# Which of the crystals of space group Pmn2_1 has the wanted band gap

The task is to find, among 13 crystals of space group Pmn2_1, one with a band gap of 7.5 eV, give or take 0.2 eV. Each candidate is calculated in turn with HSEsol in VASP. A separate method, PBE, was used to relax the structures first.

For every candidate, the mean atomic mass is already known:

| candidate | mean atomic mass (u) |
|---|---|
| Li3PO4 | 14 |
| MgMnTe2 | 84 |
| WSnO5 | 55 |
| Li3VO4 | 17 |
| GeSnO4 | 43 |
| In2TeS | 97 |
| Li3AsO4 | 20 |
| LiAgF2 | 38 |
| HfTiO4 | 48 |
| MgZnTe2 | 86 |
| TiVO4 | 27 |
| TiSiO4 | 23 |
| HfNF | 70 |

In earlier results for crystals of space group Pmn2_1, those with a higher mean atomic mass mostly had a smaller band gap. This rule shapes which candidate comes next.

First up is MgZnTe2, with a result of 2.3 eV. The result falls short. We turn to a crystal with a lower mean atomic mass: Li3PO4, at 14 u. Its result is 7.6 eV. It lies within the tolerance, so this is the crystal that was sought. The search took two runs.